### Determination of the biaxial strain in the (0001) plane giving a set strain normal to the plane for ZnGeN2 (R3m)

Question: at which biaxial strain in the (0001) plane does the strain normal to the plane of ZnGeN2 (R3m) reach -0.4 %, within 0.1 %? Answered by calculations with LDA in VASP 6.6.1. Runs can be made only at -1.6, -0.8, +0.8 and +1.6 %.

First result, at -0.8 %, is 0.4 %. Result so far: too high. Known relation: a crystal that is stretched in a plane usually gets thinner across it. Next setting accordingly: +0.8 %. Value: -0.4 %. The result lies within the tolerance around the target -0.4 %. The search stops after two runs.